**Biaxial strain in the (001) plane as a handle on the volume per atom of TiTaNbCo9 (P4mm)**

The question is at which biaxial strain in the (001) plane the volume per atom of TiTaNbCo9 (P4mm) reaches 12.018 Å³, within 0.020 Å³. I answered it with PBE calculations in VASP 6.6.1. Runs are limited to -2, -1, 0, +1 and +2 %, and no other settings are available.

At 0 %, the first calculation comes out at 11.784 Å³. As the value is too low and stretching a crystal usually gives it more volume, the search shifts to +1 %. That run gave 11.905 Å³. A straight line through the last two runs hits the target at about +1.9 %. The nearest setting available is +2 %, which gives 12.023 Å³. Good enough, as it's inside the tolerance, and the search ends there.